The search looks for the biaxial strain in the (0001) plane that brings the density of HfSeS (P3m1) to 6.902 g/cm³ within 0.008 g/cm³, using PBE+D3(BJ) calculations in GPAW. Each run must use one of the following settings: 0, +0.5, +1 and +1.5 %.

Starting at 0 %, the result is 7.010 g/cm³. It is known that stretching a crystal usually lowers its density. As the value so far is too high, +1 % is chosen next and yields 6.901 g/cm³. This meets the target 6.902 g/cm³ within the tolerance. The search ends here, after two runs.